At which strain along [010] under uniaxial stress does the mean nearest-neighbour distance of YSc4InN6 (Cm) reach 2.1955 Å, within 0.0050 Å? I answer this question with calculations using PBEsol in VASP 6.6.1. The available data are limited to the settings -4.5, -3, -1.5 and 0 %.

A first calculation at 0 % yields 2.2128 Å.
The value so far is too high. Since stretching a crystal usually moves its atoms apart, I move to -1.5 %, which gives 2.2109 Å.
That step was in the right direction but too short. The next run, further on at -4.5 %, gives 2.1828 Å.
From the last two runs, a linear estimate puts the target at roughly -3.1 %. At -3 %, the nearest available setting, the result is 2.2067 Å.
Between -4.5 % and -3 %, which are adjacent among the available settings, the result passes through 2.1955 Å, but neither setting gives a value within the tolerance. I therefore report -3 % as the closest, with 2.2067 Å. Linear interpolation places the target at about -3.7 %.

All of the runs discussed so far appear in the table that follows, in the order in which I performed them.

| strain (%) | mean nearest-neighbour distance (Å) |
|---|---|
| 0 | 2.2128 |
| -1.5 | 2.2109 |
| -4.5 | 2.1828 |
| -3 | 2.2067 |